The aim is to find the strain along [001] under uniaxial stress at which the maximum zone-centre phonon frequency without LO shift of BaSrTi2O6 (P4/mmm) comes to 696.8 cm⁻¹, within 0.5 cm⁻¹, using rigid-ion Morse calculations in LAMMPS 22 Jul 2025. The accessible settings are limited to -1.5, -0.75, 0, +0.75 and +1.5 %, and no intermediate values can be run.

Starting at −1.5 %, the result is 708.6 cm⁻¹. With the first run at the end of the available range and its result too high, all remaining candidates lie on one side. 0 % is tried next and gives 696.8 cm⁻¹. The search is complete, since this value is within the tolerance.